The mean nearest-neighbour distance of Ba2LaRuO6 (P-1) is to be brought to 2.148 Å, within 0.003 Å, by adjusting the pressure. Each run is a PET-OMat-S calculation in UPET. Results can be obtained at 0, 4, 8 and 16 GPa and at no other setting.

The search begins at 0 GPa, which gives 2.184 Å. The last value was too high, and pressure usually brings the atoms closer together. Accordingly, 4 GPa is tried next and yields 2.161 Å. The straight line through the two most recent results meets the target at about 6.3 GPa. The nearest possible setting is 8 GPa, and it gives 2.149 Å. That result lies within the tolerance, and the search is complete.

The following table gives every run, in the sequence in which it was performed.

| pressure (GPa) | mean nearest-neighbour distance (Å) |
|---|---|
| 0 | 2.184 |
| 4 | 2.161 |
| 8 | 2.149 |